Locating the share of Al replaced by Ga at which AlP (zinc blende) attains a target lattice parameter a

At what share of Al replaced by Ga does AlP (zinc blende) attain a lattice parameter a of 5.479 Å, to within 0.001 Å? Calculations with r2SCAN in the unnamed plane-wave code are used to answer this. Within this study, a crystal can be evaluated at 0, 25, 50, 75 and 100 % only.

The search begins at 75 %, where the result is 5.459 Å.
The result lies below the target. To establish which way to proceed, the calculation is repeated at 25 %, with the result 5.473 Å.
According to a linear estimate based on the last two runs, the target should be met at about 4 %. At 0 %, the nearest setting that can be used, the result is 5.479 Å.
This value satisfies the tolerance, and the search therefore ends.